Finding the biaxial strain in the (001) plane that gives Au2Pb (cubic Laves) a chosen density

This search looks for the biaxial strain in the (001) plane that gives Au2Pb (cubic Laves) a density of 15.91 g/cm³, to within 0.01 g/cm³. Each run is an EAM calculation in LAMMPS. Calculations are available only at -1.6, -0.8, 0, +0.8 and +1.6 %.

The first run is made at 0 %. The result is 15.77 g/cm³.

The result so far was too low. Since stretching a crystal usually lowers its density, the next run used -1.6 %. It gave 15.91 g/cm³.

The value is within the tolerance of the target, so the search stopped.